The biaxial strain in the plane normal to [001] needed for a chosen volume per atom in Sn (diamond)

Target: a volume per atom of 34.7 Å³ for Sn (diamond), with a tolerance of 0.1 Å³. We vary the biaxial strain in the plane normal to [001] and calculate each case with r2SCAN in the unnamed plane-wave code. The settings we can actually compute are -2.6, -1.84, -0.73, 0 and +1.17 %, and no others.

The first calculation is at 0 %, and it gives 35.4 Å³.

The current value is too high, and stretching a crystal usually gives it more volume. So the next run uses −1.84 %. The result is 34.7 Å³.

This is close enough to 34.7 Å³, within the tolerance. The search ends after two runs.